Among 14 crystals that contain sulfur, which one has a minimum direct gap of 1.840 eV, within 0.090 eV? To answer this, we calculate the minimum direct gap with PBE0@PBE in GPAW 26.7.0, one candidate after another. Before these calculations, all structures were relaxed with PBE.

The table gives the mean atomic mass of each candidate. These values are known in advance.

```
candidate          mean atomic mass (u)
TlReS4 (I4_1/amd)                    86
Mg2BeSeS2 (P3m1)                     33
ZnGaS2Cl (P2/m)                      47
Ga2TeS2 (I4_1md)                     66
WS3 (P4/ncc)                         70
PtS (P4_2/mmc)                      114
LiTaS3 (R3c)                         57
Mg3HgSeS3 (P3m1)                     56
Sn4SeS7 (R3m)                        65
Zr4SeS7 (R3m)                        56
TaNbS5 (Pmn2_1)                      62
MgS (wurtzite)                       28
PbS (rock salt)                     120
Zn4TeSe2S (P3m1)                     72
```

We draw on earlier results for crystals that contain sulfur. In these, a higher mean atomic mass usually comes with a smaller minimum direct gap. The search is guided accordingly. First, Mg3HgSeS3 is calculated. Its minimum direct gap is 2.334 eV. Too high. We move to a higher mean atomic mass and select WS3, with 70 u. There the value is 2.034 eV. This is too high. The next candidate should have a higher mean atomic mass. We take Zn4TeSe2S, with a mean atomic mass of 72 u. It gives 1.896 eV. With 1.896 eV for Zn4TeSe2S, the target is met. The search is finished after three runs.